At which share of Rb replaced by W does the mean nearest-neighbour distance of Rb (bcc) come to 3.714 Å, within 0.100 Å? Calculations with PBEsol in VASP are used to answer this. No runs can be made at settings other than 0, 25, 50, 75 and 100 %.

The initial run is at 50 %. It gives 3.142 Å. Since the result is too low and the direction of change is unknown from one point, a run at 0 % is added. It yields 4.817 Å. The linear estimate from the last two runs is about 33 %. The closest setting that can be run is 25 %, and it gives 3.753 Å. This run is within the tolerance. No further settings are tried.